Target band gap in crystals that contain phosphorus

Target: a band gap of 1.8 eV, within 0.1 eV. Candidates: 10 crystals that contain phosphorus. Method: r2SCAN in VASP 6.6.1, one candidate at a time. The structures used here come from an earlier relaxation with PBE.

Each candidate's mean atomic mass is already known. It is listed below.

| candidate | mean atomic mass (u) |
|---|---|
| Li2ZnCdP2 (R3m) | 42 |
| Ga2In3As2P3 (Imm2) | 73 |
| AlGa3PN3 (P3m1) | 39 |
| AlPO4 (P2_1) | 20 |
| YPbPTe (P4/mmm) | 114 |
| Al3AsP2 (Imm2) | 36 |
| Sc2PBr2Cl (Pmmm) | 53 |
| ZnSiBiP (R3m) | 83 |
| Ca6BiPCl6 (P4/mmm) | 50 |
| TaNb3P4 (Pm) | 73 |

The choice follows a trend seen in earlier results for crystals that contain phosphorus. When the mean atomic mass is higher, the band gap is mostly smaller.

The search begins with AlPO4, which gives 6.0 eV. The result is above the target. Next is Ga2In3As2P3, whose mean atomic mass is higher, at 73 u. It gives 0.6 eV. The last two results give a linear estimate: a mean atomic mass of about 61 u. Of the candidates left, Sc2PBr2Cl is closest, at 53 u. It gives 0.0 eV. Against the rule of thumb, Sc2PBr2Cl moved away from the target. Other factors than mean atomic mass matter too. We go on. Being below the target, this calls for a candidate with a lower mean atomic mass. Al3AsP2, at 36 u, gives 1.8 eV. This is the one that was looked for. The search stops after four runs.